Matching a set minimum direct gap within crystals of space group R3m

The search covers 9 crystals of space group R3m and seeks a minimum direct gap of 0.503 eV, within 0.080 eV, using rev-vdW-DF2 in CP2K for one candidate after another. Earlier calculations provide the volume per atom of every candidate. The table shows these values.

| candidate | volume per atom (Å³) |
|---|---|
| WSeS | 19.4 |
| Al7Sb3As4 | 26.3 |
| Si2GeN4 | 9.0 |
| MoTeS | 21.6 |
| HfSiC2 | 13.2 |
| GaAlN2 | 11.2 |
| SnBiSbTe4 | 34.6 |
| GaBP2 | 16.1 |
| Hf2GeN4 | 12.3 |

In earlier results for crystals of space group R3m, the minimum direct gap is mostly smaller when the volume per atom is larger. The candidates are chosen with this in mind.

A calculation for SnBiSbTe4, the first candidate, gives a minimum direct gap of 0.266 eV. Too low. A candidate with a smaller volume per atom follows, namely MoTeS at 21.6 Å³, and yields 1.310 eV. That is too high, so the next candidate has a larger volume per atom: Al7Sb3As4, with a volume per atom of 26.3 Å³. It gives 0.523 eV. The crystal therefore fits the target, which ends the search.